## Selecting one of the crystals of three elements by its bulk modulus

Which of 9 crystals of three elements reaches a bulk modulus of 63.23 GPa, within 5.00 GPa? To answer this, I computed the bulk modulus of one candidate at a time with LDA in CP2K 2026.2. The volume per atom of every candidate is known from earlier calculations and is given in the following table.

```
candidate	structure	volume per atom (Å³)
ZrPCl	P3m1	21.99
SnSeS	P3m1	23.02
Al4AsP3	Pm-3m	16.18
Ge2SnS3	P3m1	20.31
CoNi4Si10	I4/m	12.48
Zn2SeS	P-4m2	20.21
Hg5TeSe4	I-4m2	29.27
Cd2TeS	R3m	28.76
Si3SnC4	P-43m	11.22
```

The choice of candidates was guided by earlier results for crystals of three elements, in which a larger volume per atom was mostly accompanied by a lower bulk modulus. My first calculation was for SnSeS, giving 39.92 GPa. Since the result is below the target, the next candidate was Ge2SnS3, with a smaller volume per atom of 20.31 Å³. This gave 54.19 GPa. Drawing a straight line through the two most recent points, I expect the target at a volume per atom of roughly 18.59 Å³. I therefore calculated Zn2SeS, whose volume per atom of 20.21 Å³ is the closest left, and obtained 78.69 GPa. After three runs, the search ends without a match. The results so far, together with the rule that guided the search, place the wanted crystal at a volume per atom between 20.21 Å³ and 20.31 Å³, yet none of the untried candidates falls in that interval. The closest value I obtained was 54.19 GPa, for Ge2SnS3.